### Selecting a crystal from films that contain iridium by its density of states near the Fermi level

The density of states near the Fermi level of 13 films that contain iridium is to be calculated with PBEsol in VASP 6.6.1, one candidate at a time, until one meets 0.24 states/eV per atom within 0.04 states/eV per atom.

Values of the mean nearest-neighbour distance from earlier calculations are available for all candidates and appear in the table that follows.

```json
[
  {"candidate": "PdIr5(10-10)", "crystal structure": "P-3m1", "film": "9.4 Å", "mean nearest-neighbour distance (Å)": 2.6343},
  {"candidate": "Mg5Rh3Ir2(110)", "crystal structure": "–", "film": "11 Å, Ir at the surface", "mean nearest-neighbour distance (Å)": 2.6406},
  {"candidate": "AlCu2Ir(110)", "crystal structure": "–", "film": "8 Å, Ir at the surface", "mean nearest-neighbour distance (Å)": 2.5095},
  {"candidate": "Co3Pd2Ir(100)", "crystal structure": "–", "film": "8 Å, Ir at the surface", "mean nearest-neighbour distance (Å)": 2.4286},
  {"candidate": "IrSi2(111)", "crystal structure": "–", "film": "10 Å, Si at the surface", "mean nearest-neighbour distance (Å)": 2.4299},
  {"candidate": "IrWO5(010)", "crystal structure": "Amm2", "film": "3.9 Å", "mean nearest-neighbour distance (Å)": 1.8672},
  {"candidate": "PtIr(11-20)", "crystal structure": "R-3m", "film": "5.5 Å", "mean nearest-neighbour distance (Å)": 2.5682},
  {"candidate": "NiPd2IrSi2(11-20)", "crystal structure": "P3m1", "film": "7.9 Å", "mean nearest-neighbour distance (Å)": 2.3638},
  {"candidate": "NiIrRuSi6(100)", "crystal structure": "Imm2", "film": "5.8 Å", "mean nearest-neighbour distance (Å)": 2.3435},
  {"candidate": "Al2RhIr(110)", "crystal structure": "P4/mmm", "film": "10.5 Å", "mean nearest-neighbour distance (Å)": 2.5342},
  {"candidate": "BaIr2P2(101)", "crystal structure": "I4/mmm", "film": "7.5 Å", "mean nearest-neighbour distance (Å)": 2.4700},
  {"candidate": "PdIr(10-11)", "crystal structure": "R-3m", "film": "7.1 Å", "mean nearest-neighbour distance (Å)": 2.6307},
  {"candidate": "HfIr3(111)", "crystal structure": "Cu3Au type", "film": "6.8 Å", "mean nearest-neighbour distance (Å)": 2.7146}
]
```

Since earlier results for films that contain iridium show a larger mean nearest-neighbour distance mostly accompanying a higher density of states near the Fermi level, the search among them relied on this tendency.

For the first candidate, NiPd2IrSi2(11-20), the calculation gives 0.54 states/eV per atom. With the result too high, the search moves to NiIrRuSi6(100), whose mean nearest-neighbour distance of 2.3435 Å is smaller, and obtains 0.31 states/eV per atom. The value exceeds the target, so the next candidate has a smaller mean nearest-neighbour distance. This is IrWO5(010), with 1.8672 Å, and it gives 0.26 states/eV per atom. Its value matches the target of 0.24 states/eV per atom within the tolerance, so this crystal is the one the search was looking for.